This search seeks the share of Ta replaced by Nb for which NaLiTa2O6 (R3) has a mean nearest-neighbour distance of 2.0008 Å, with a tolerance of 0.0010 Å. Each run is a MACE-MPA-0 calculation performed in MACE. Calculations are available only at the following settings: 0, 25, 50, 75 and 100 %.

The initial setting is 100 %. This gives 1.9751 Å. The first run used the extreme setting, and the value it gave is too low. Only settings on one side of the range remain, so 75 % is tried next. It gives 1.9808 Å.

The previous step went the right way without going far enough. A run at 50 %, beyond it, yields 1.9880 Å. A linear estimate from the last two runs places the target near 6 %. The closest setting available is 0 %, which yields 2.0005 Å. The result lies within the tolerance, so the search is concluded.